# CoNi2RuSi8 (Cmmm): mean nearest-neighbour distance against biaxial strain in the (001) plane

Which biaxial strain in the (001) plane gives CoNi2RuSi8 (Cmmm) a mean nearest-neighbour distance of 2.3422 Å, to within 0.0010 Å? Calculations with PBE in VASP 6.6.1 are used to find out. Consider only 0, +0.75, +1.5 and +2.25 %, since runs at any other setting are not possible here.

At +1.5 %, the calculation yields 2.3561 Å. With the value too high, the next setting is chosen on the side indicated by the fact that stretching a crystal usually moves its atoms apart. This is +0.75 %, and the result is 2.3488 Å. From the last two runs, a linear estimate gives +0.07 %. The run at the nearest setting, 0 %, yields 2.3415 Å. Since this agrees with the target 2.3422 Å within the tolerance, the search stops here.